Which of these 13 films that contain magnesium has a surface energy of 0.38 J/m², within 0.07 J/m²? We'll check them one by one, using SevenNet-l3i5 in SevenNet. The table below shows the mean nearest-neighbour distance for each candidate. We have these from earlier calculations.

```
candidate          crystal structure    film  mean nearest-neighbour distance (Å)
Mg2Pt3O8(0001)                  R-3m  14.5 Å                                2.041
BaMgC2O6(11-20)                 R-3m  10.1 Å                                1.514
Ca6MgAu(100)                    C2/m  17.7 Å                                3.038
MgMnMo2N4(11-20)               P-3m1   5.7 Å                                1.958
MgZn2CdO4(010)                  Amm2  11.8 Å                                1.977
MgZn2Cd2Te5(010)                Imm2   6.7 Å                                2.720
Mg2Cd3Te4Se(010)                  Cm   6.9 Å                                2.728
MgZn3O4(11-20)                   R3m   4.8 Å                                1.913
MgTiO3(0001)                     R-3  14.0 Å                                1.885
MgMnGe(100)                   P4/nmm   3.9 Å                                2.608
MgHg2Te3(100)                  I-4m2   9.2 Å                                2.795
NaMgSb(100)                   P4/nmm  11.5 Å                                2.957
Li4Mg2GaAu(11-20)                R3m   9.2 Å                                2.721
```

We look at earlier results for films that contain magnesium. Those with a larger mean nearest-neighbour distance mostly show a lower surface energy. So we choose with that in mind.

Start with Mg2Pt3O8(0001). It comes out at 0.55 J/m². Too high. So next we want a larger mean nearest-neighbour distance. That's MgMnGe(100), at 2.608 Å. It gives 0.99 J/m². With MgMnGe(100) we drifted away from the target. So there's more to it than the mean nearest-neighbour distance. Let's continue. To bring the value down I chose Ca6MgAu(100), whose mean nearest-neighbour distance of 3.038 Å is larger. Its result is 0.23 J/m². From the last two points, a straight line gives a mean nearest-neighbour distance of roughly 2.953 Å. NaMgSb(100) is closest among the rest, at 2.957 Å. We get 0.40 J/m². That matches 0.38 J/m². This is the one. It took four runs.